Screening crystals of four elements for a chosen minimum direct gap

Which of 10 crystals of four elements has a minimum direct gap of 1.83 eV, within 0.10 eV? The minimum direct gap is calculated with AM05 in Quantum ESPRESSO, one candidate at a time. All structures had first been relaxed, using PBEsol.

The mean atomic mass of each candidate is already known:

| candidate | structure | mean atomic mass (u) |
|---|---|---|
| InCuW2O8 | C2/c | 56.2 |
| Sc2ZrPbO6 | I-42m | 48.4 |
| La2ScAlO6 | P4/mmm | 44.6 |
| SrCaZr2O6 | P4/mmm | 40.6 |
| InAgAsCl | R3m | 83.3 |
| Mg6TeSe4S | P3m1 | 51.8 |
| Sc2AlInN4 | P-4m2 | 36.0 |
| Ge4SnTe4Se | Cm | 99.9 |
| Sc2GaIn2N5 | R3m | 45.9 |
| Zn3AlInO6 | R3m | 39.4 |

In earlier results for crystals of four elements, mean atomic mass and minimum direct gap mostly move in opposite directions, a higher mean atomic mass coming with lower values of minimum direct gap. The next candidate is chosen accordingly. For InAgAsCl, the first candidate, the minimum direct gap is 0.23 eV. That is too low, so a crystal with a lower mean atomic mass comes next: InCuW2O8, with 56.2 u. It gives 0.71 eV. Too low. Moving to a lower mean atomic mass, the next candidate is Sc2AlInN4 (36.0 u), which yields 1.76 eV. The search therefore ends here with the crystal sought.